Here the question is which of 11 crystals that contain oxygen reaches a minimum direct gap of 6.08 eV within 0.07 eV, answered by calculating one candidate at a time with PBE0@PBE in GPAW 26.7.0. Prior to computing the properties, each structure was relaxed with r2SCAN.

Already available for all candidates is the mean atomic mass, as listed here.

| candidate | structure | mean atomic mass (u) |
|---|---|---|
| Cs2GePbO4 | C2 | 76 |
| Tl2CdSe2O6 | R-3m | 70 |
| SiO2 | C222_1 | 20 |
| CdMoSiO6 | P312 | 37 |
| KPO3 | R3m | 24 |
| BiPO4 | Cmcm | 51 |
| NaNbO3 | R3c | 33 |
| MgHfCdGeO6 | R3 | 48 |
| Al2SiGeO7 | Cm | 24 |
| Mg4HfSnO8 | P2/m | 37 |
| ZrHfO4 | P2_1/c | 56 |

In earlier results for crystals that contain oxygen, a higher mean atomic mass usually came with a smaller minimum direct gap. Candidates were selected with this in mind. For Cs2GePbO4, the first candidate, the result is 4.51 eV. Below target. Next is MgHfCdGeO6, chosen for its lower mean atomic mass (48 u), with the result 5.47 eV. Next, NaNbO3 is chosen, since its mean atomic mass of 33 u lies nearest to 30 u, where a straight line through the last two results meets the target. It gives 5.48 eV. Since the value is below the target, the next choice is KPO3, whose mean atomic mass is lower at 24 u. The result is 6.15 eV. This matches 6.08 eV within the tolerance, and the search ends with this crystal.